To find the pressure that brings the mean nearest-neighbour distance of YGa2N3 (Cm) to 2.001 Å (tolerance 0.002 Å), we ran a series of PBE calculations in SIESTA 5.4.2. Only the settings 0, 2.5, 5 and 7.5 GPa are accessible in the present set of runs.

We started at 0 GPa, which gives 2.022 Å. At this stage the result was too high. It is known that pressure usually brings the atoms closer together, so 2.5 GPa was chosen next, giving 2.011 Å. A straight line through the last two runs reaches the target at about 4.8 GPa. The nearest available setting, 5 GPa, gives 2.000 Å. This lies within the tolerance, and the search for 2.001 Å ended after three runs.